The question addressed here is at which biaxial strain in the (0001) plane the volume per atom of Fe3Cu3Se5S (P3m1) equals 19.586 Å³ to within 0.030 Å³. Calculations with rev-vdW-DF2 in VASP 6.6.1 are used to answer it. The available runs are restricted to the settings 0, +1, +2 and +3 %.

The first run, at 0 %, gives 19.156 Å³. It is known that stretching a crystal usually gives it more volume. With the present value too low, the appropriate next setting is +2 %, and it gives 19.586 Å³. This meets the target within the tolerance, and the search is concluded.